An effective electron mass of 0.22 mₑ, within 0.03 mₑ, is the target for a search among 12 crystals of three elements. Each candidate is calculated in turn with PBEsol in SIESTA. All structures had previously been relaxed using PBE. Earlier calculations give the minimum direct gap of every candidate, as listed in the following table.

| candidate | structure | minimum direct gap (eV) |
|---|---|---|
| Si3SnO8 | C2 | 3.38 |
| Al5InN6 | R3 | 2.90 |
| Ga5InN6 | R3 | 1.22 |
| TaSbO4 | Cmmm | 1.00 |
| Si2SnO6 | C222 | 3.08 |
| Al3BiO6 | Cm | 1.59 |
| Ga2AsP | P3m1 | 0.71 |
| Zr3Hf2O10 | C2/m | 3.49 |
| AlIn4P5 | R3m | 0.81 |
| Al3AsP2 | Pmm2 | 1.33 |
| AuBS2 | I-42d | 1.83 |
| AlIn3O6 | R3 | 1.54 |

Earlier results for crystals of three elements show that those with a larger minimum direct gap mostly have a larger effective electron mass. For crystals of three elements, this is used to guide the choice.

The effective electron mass of Al5InN6, taken first, comes out as 0.29 mₑ.

A smaller minimum direct gap is sought because the last value is too high. The candidate AuBS2 (1.83 eV) is taken and gives 0.23 mₑ.

This crystal is therefore the one sought, and the search ends after two runs.